This section finds the share of Ga replaced by In that gives AlGa3O6 (R3) a mean nearest-neighbour distance of 1.954 Å. The tolerance is 0.004 Å. PBE calculations in VASP 6.6.1 are used. Runs are possible only at 0, 33.3, 66.7 and 100 %.

The first run, at 0 %, gives 1.927 Å. The first run used a setting at one end of the range. Its result was too low. Only settings on one side remain, so the next run uses 66.7 %. It gives 1.976 Å.

Drawing a straight line through the last two results gives about 37 %. At 33.3 %, the nearest setting, the result is 1.951 Å. This is within the tolerance, so the search ends.